## Selecting from crystals that contain gold a crystal of given Young's modulus

Among 12 crystals that contain gold, we seek one whose Young's modulus is 132.40 GPa within 3.00 GPa, calculating candidates one by one with EAM in LAMMPS 22 Jul 2025. The table below lists the volume per atom of each candidate, taken from calculations carried out previously.

\begin{tabular}{lrr}
\hline
candidate & structure & volume per atom (Å³) \\
\hline
Cu3Au2 & C2/m & 13.508 \\
AgAu2Pt & P-6m2 & 16.504 \\
Au6Pt6WMo3 & I4mm & 16.530 \\
CuAu7 & C2/m & 16.012 \\
FeNi2Au & R-3m & 12.919 \\
FeAuPd6 & P4/mmm & 14.636 \\
AgAu3Pd2 & C2/m & 16.121 \\
AuPd & P4/mmm & 15.829 \\
Ag6Au7 & R-3m & 17.807 \\
CoAgAu2 & C2/m & 15.479 \\
Ti6AgAu & Fm-3m & 18.021 \\
Ag3Au2 & R-3m & 16.833 \\
\hline
\end{tabular}

In earlier results for crystals that contain gold, the volumes per atom and Young's moduli have mostly moved in opposite directions, a larger volume per atom usually meaning a lower Young's modulus. The selection follows this pattern. Starting with Ag6Au7, one obtains a Young's modulus of 64.97 GPa. Being too low, the result points towards a smaller volume per atom. The choice falls on Cu3Au2 (13.508 Å³), which gives 133.08 GPa. This is the crystal that was looked for, and no further candidates need be examined.